The question here is the share of N replaced by C at which HfN (rock salt) attains a density of 12.8 g/cm³, within 0.1 g/cm³, and it is answered by calculations with PBE in Quantum ESPRESSO. Runs could be performed at 0, 33.3, 66.7 and 100 % and at no other settings.

The search begins at 100 %, which gives 12.6 g/cm³. With the first run placed at the extreme end of the range and its result too low, the search could only move in one direction. 33.3 % was therefore tried next, giving 13.2 g/cm³. On a straight line through the two latest results, the target falls at about 78 %, and the run at 66.7 %, the nearest available setting, gives 12.9 g/cm³. That result is within the tolerance, and no further runs were needed.